## Screening crystals that contain cadmium by shear modulus

This part looks for a crystal among 15 crystals that contain cadmium whose shear modulus is 20.0 GPa, with a tolerance of 0.8 GPa. Candidates are calculated one after the other with MACE-MPA-0, using MACE.

Earlier calculations give the formation energy for every candidate, as shown in the following table.

```
candidate,structure,formation energy (eV/atom)
CdPb6Se7,R-3m,-0.56
CdHg4S5,I-4m2,-0.24
HfCd2Cu4SnS8,Amm2,-0.59
Cd4Se3S,Pm-3m,-0.49
Mg4ZnCdAs4,Pm,-0.44
ScCdSbS,R3m,-0.58
CdPbTe2,R-3m,-0.37
Cd6Sb3As,R-3m,0.09
Mn3CdTe4,P-3m1,-0.18
Zn4CdS5,R3m,-0.76
BaSrCd2As4O14,P1,-1.83
MgCdSi2As2P2,C2,-0.27
CdO,rock salt,-1.16
In4CdAs4Te,R3m,-0.27
CdTe,NiAs type,-0.29
```

For crystals that contain cadmium, previous calculations suggest that a higher formation energy usually goes together with a smaller value of the shear modulus. The search made use of this trend.

The search starts with Zn4CdS5, which gives 26.6 GPa. The result lies above the target, so Mg4ZnCdAs4 is tried next, as its formation energy is higher (−0.44 eV/atom). It gives 19.6 GPa. This result is close enough to the target of 20.0 GPa, so the search ends with this crystal after two runs.